AgInTe2 (P3m1): strain normal to the plane against biaxial strain in the (0001) plane

Which biaxial strain in the (0001) plane brings the strain normal to the plane of AgInTe2 (P3m1) to 1.304 %? We accept results within 0.100 %. Each run is done with CP2K at the PBEsol level. Runs are only possible at -1.6, -0.8, +0.8 and +1.6 %.

Starting point: +1.6 %. This gives -1.257 %.

The search stands at a value that is too low. It is known that a crystal that is stretched in a plane usually gets thinner across it. Following that, the next setting is -0.8 %. It gives 0.648 %.

A straight line through the last two points hits the target near -1.63 %. Running at -1.6 %, the closest setting, gives 1.335 %.

The result falls within the tolerance. The search is done, with three runs in total.